We calculate the refractive index of 13 crystals of three elements one after the other with LDA in VASP, until a value lies within 0.05 of 1.91.

The candidates and their band gaps, as obtained in earlier calculations, are as follows.

| candidate | structure | band gap (eV) |
|---|---|---|
| CsK3Cl4 | Im-3m | 4.8 |
| ScInN2 | Pmmn | 1.7 |
| Ca2ZnO3 | P-3m1 | 3.3 |
| VAlO4 | Cmcm | 3.1 |
| HfSnO4 | Cmmm | 2.4 |
| Li3PS4 | I-42m | 2.7 |
| ScTaO4 | I-4m2 | 2.6 |
| Th2TeN2 | I4/mmm | 1.5 |
| LaScO3 | P3m1 | 3.5 |
| Li3ICl2 | I4/mmm | 4.5 |
| NbAlO4 | Cmmm | 1.4 |
| MgZn2O3 | Imm2 | 1.5 |
| SiGe5N8 | I-4 | 2.5 |

Earlier results for crystals of three elements show that those with a larger band gap mostly have a lower refractive index. This guides the choice of candidates.

We start with NbAlO4: 2.27.

The result exceeds the target. Moving to a larger band gap, we take HfSnO4 (2.4 eV), which gives 2.12.

Linear estimate from the last two results: a band gap of about 3.8 eV. Nearest remaining candidate: LaScO3 (3.5 eV). Result: 2.26.

For LaScO3, the rule of thumb fails: the result moved away from the target. The band gap alone does not settle the matter, so the search goes on. Since the value is above the target, the next candidate has a larger band gap: Li3ICl2 at 4.5 eV, giving 1.89.

With this result the crystal in question is found, after four runs.